HfSnO4 (Cmmm): finding the biaxial strain in the (001) plane for a given in-plane stress

Task: determine the biaxial strain in the (001) plane for which the in-plane stress of HfSnO4 (Cmmm) equals -3.320 GPa to within 0.300 GPa, using PET-OMat-S calculations in UPET. The available settings are -1, -0.5, +0.5 and +1 %. Runs cannot be performed anywhere else.

At +0.5 % the result is 1.524 GPa.

So far the result is too high, and more stretching needs more tensile stress. This points to -1 %, where we obtain -3.295 GPa.

This falls within the tolerance, which ends the search.